Setting the linear thermal expansion coefficient at 300 K of MgAgSb (half-Heusler) by pressure

Which pressure gives MgAgSb (half-Heusler) a linear thermal expansion coefficient at 300 K of 14.5 ×10⁻⁶/K? A deviation of up to 0.3 ×10⁻⁶/K is accepted. The linear thermal expansion coefficient at 300 K is calculated with PBEsol in VASP 6.6.1. Runs are possible only at 0, 1.5, 3 and 6 GPa.

The first setting tried is 3 GPa. It yields 13.1 ×10⁻⁶/K. The value is too low. One run cannot tell the direction. We try 0 GPa next and get 16.2 ×10⁻⁶/K.

Assuming a straight line through the last two runs, the target falls at about 1.6 GPa. The nearest setting, 1.5 GPa, gives 14.4 ×10⁻⁶/K. The target is 14.5 ×10⁻⁶/K, and this result lies within the tolerance. We stop here.

The runs, in the order they were carried out, are collected here.

```
pressure (GPa)	linear thermal expansion at 300 K (×10⁻⁶/K)
3	13.1
0	16.2
1.5	14.4
```